At what pressure does the density of CuPt (P4/mmm) reach 16.07 g/cm³, to within 0.04 g/cm³? In this example we answer that question with PBE calculations in CP2K. Only the following settings are available for the runs: 0, 3, 6, 9 and 12 GPa.

A first run at 0 GPa returns 15.32 g/cm³.

At the moment the value is too low. It helps to recall that pressure raises the density. Following this, we choose 6 GPa, and the result is 15.78 g/cm³.

A linear estimate from the last two runs points to about 9.8 GPa. The nearest setting we can use is 9 GPa, and it gives 15.99 g/cm³.

The direction was right and the step too small, so we try 12 GPa next. It gives 16.19 g/cm³.

Neither 9 GPa nor 12 GPa gives a result within the tolerance, even though the target of 16.07 g/cm³ lies between them and they are adjacent settings. The closest result is 15.99 g/cm³, from 9 GPa. If we join the two results with a straight line, the target is reached at about 10.2 GPa.